The aim is to find, among 11 films with (100) faces, one with an ionisation energy of 4.66 eV, within a tolerance of 0.10 eV. The calculations use PBE in SIESTA 5.4.2 and are done one candidate at a time. The structures used here are not relaxed with the same method. They were relaxed earlier with PBEsol.

We already have the band gap of every candidate from earlier calculations. These values are:

| candidate | crystal structure | film | band gap (eV) |
|---|---|---|---|
| LaScO3(100) | Pnma | 5.8 Å | 3.62 |
| BaSrHf2O6(100) | I-42m | 11.6 Å | 3.77 |
| ZnGeN2(100) | Pna2_1 | 13.6 Å | 1.21 |
| ZrGeO4(100) | Cmmm | 13.1 Å | 1.05 |
| GaInS2(100) | Pmn2_1 | 5.7 Å | 0.72 |
| LaClO(100) | P4/nmm | 4.1 Å | 4.73 |
| YSc2InN4(100) | I-4m2 | 6.9 Å | 0.90 |
| AlIn4As3P2(100) | C2 | 14.0 Å | 0.96 |
| Sc2AlN3(100) | Cmc2_1 | 16.0 Å | 0.96 |
| SiGe(100) | Imm2 | 5.9 Å, H-capped | 1.55 |
| TaNbO5(100) | Pmn2_1 | 3.8 Å | 2.71 |

In earlier results for films with (100) faces, the ionisation energy was mostly higher when the band gap was larger. The next candidate is chosen with this in mind.

The first candidate is BaSrHf2O6(100), whose ionisation energy comes out at 5.54 eV. The value is too high, which points to a smaller band gap. The next choice, TaNbO5(100) at 2.71 eV, yields 6.56 eV. The result for TaNbO5(100) moved away from the target, against the rule of thumb, so the band gap is not all that counts. The search continues. Since the result exceeds the target, the next choice is YSc2InN4(100), whose band gap of 0.90 eV is smaller. It yields 3.44 eV. The last two results, joined by a straight line, suggest a band gap of about 1.61 eV. Among those left, SiGe(100) (1.55 eV) is closest. The result is 4.71 eV. This crystal meets the target of 4.66 eV, and the search stops after four runs.